Search for the pressure that brings the lattice parameter a of IrO2 (rutile) to 4.438 Å, within 0.002 Å. The values are calculated with PET-OMAD-S in UPET. The calculations can be done at 0, 1.5, 3 and 6 GPa and at no other setting.

The first run is at 0 GPa. It gives 4.475 Å. Because pressure usually shortens the lattice parameters and the current value is too high, the next setting to try is 1.5 GPa. This yields 4.465 Å.

From the last two runs, a straight line puts the target at about 5.6 GPa. At 6 GPa the value is 4.438 Å. The target was 4.438 Å. This result is within the tolerance, so the search ends.